Goal: find the biaxial strain in the (100) plane that gives MgCo2O4 (Pmmn) a volume per atom of 9.23 Å³, to within 0.02 Å³. Each run is an r2SCAN+rVV10 calculation in the unnamed plane-wave code. We can only run the calculations at -3.6, -2.4, -1.2 and 0 %.

At 0 %, the first run gives 9.39 Å³. The value so far is too high. Since stretching a crystal usually gives it more volume, the next setting is −2.4 %. It gives 9.06 Å³. From the last two runs, a straight line hits the target at roughly −1.2 %. At −1.2 %, the closest setting, the result is 9.22 Å³. This is within the tolerance, so the search ends.